### Target maximum gap near the Fermi level: a search among arsenic-doped crystals

The task is to find a crystal with a maximum gap near the Fermi level of 0.543 eV, within 0.080 eV, among 10 arsenic-doped crystals. Calculations run one by one with r2SCAN in VASP. The following table gives the change in volume per atom of each candidate. All values come from earlier calculations.

```
candidate,crystal structure,defect,change in volume (%)
SiGe,wurtzite,"As-doped, cell of 36 atoms",0.101
Li3SbTe4,P-43m,"As-doped, cell of 32 atoms",-1.738
Ru4Si3Ge,R3,"As-doped, cell of 32 atoms",0.351
SiC,P6_3mc,"As-doped, cell of 32 atoms",0.959
CdSe,zinc blende,"As-doped, cell of 32 atoms",-0.176
KPTeH2O3,Cm,"As-doped, cell of 32 atoms",1.288
GaAlN2,Cm,"As-doped, cell of 24 atoms",7.324
HfPN3,Amm2,"As-doped, cell of 30 atoms",1.750
SrSe,rock salt,"As-doped, cell of 32 atoms",0.271
SrO,rock salt,"As-doped, cell of 32 atoms",5.292
```

Earlier results for arsenic-doped crystals show a trend. Those with a larger change in volume per atom mostly have a larger maximum gap near the Fermi level. This guides the choice of the next candidate.

1. Candidate 1 is As-doped GaAlN2. The calculated maximum gap near the Fermi level is 1.774 eV.
2. Too high. So the next pick has a smaller change in volume per atom. As-doped SrO, with 5.292 %, gives 2.421 eV.
3. Unexpected: As-doped SrO ends up further from the target. The change in volume per atom is not the whole story. The search continues. Since the value exceeded the target, As-doped CdSe was chosen for its smaller change in volume per atom of −0.176 %. Its result was 0.881 eV.
4. The two latest results on a straight line point to a change in volume per atom near −1.376 %. Of the remaining crystals, As-doped Li3SbTe4 is closest, with −1.738 %. It gives 0.519 eV.

This is the crystal the search was for. The search ends.